The question is at which pressure the change in volume per atom of La2ScTiO6 (P4/mmm) reaches -0.9 %, within 0.1 %. I answered it with PBE calculations in VASP 6.6.1. The settings available are 1.5, 3, 4.5 and 6 GPa. No other values can be run.

Starting at 4.5 GPa, the run gives -2.5 %.

This falls short of the target. To find out which way to move, the next run is at 1.5 GPa, and it comes out at -0.9 %. That meets the target within the tolerance, and the search ends here.